Tuning Cr3B4 (Immm) to a target mean nearest-neighbour distance by way of the biaxial strain in the (100) plane

The question is at which biaxial strain in the (100) plane the mean nearest-neighbour distance of Cr3B4 (Immm) comes to 1.97 Å, within 0.01 Å. It is settled by PBEsol calculations run in GPAW. Possible settings: 0, +1.5, +3 and +4.5 % only.

First run at 0 % gives 1.91 Å. Stretching a crystal usually moves its atoms apart. With the current value too low, that points to +1.5 %, which gives 1.93 Å. Following a straight line through the last two runs, about +4.5 % should hit the target. At +4.5 %, the nearest setting available, the result is 1.97 Å. Close enough to 1.97 Å, and the search stops here.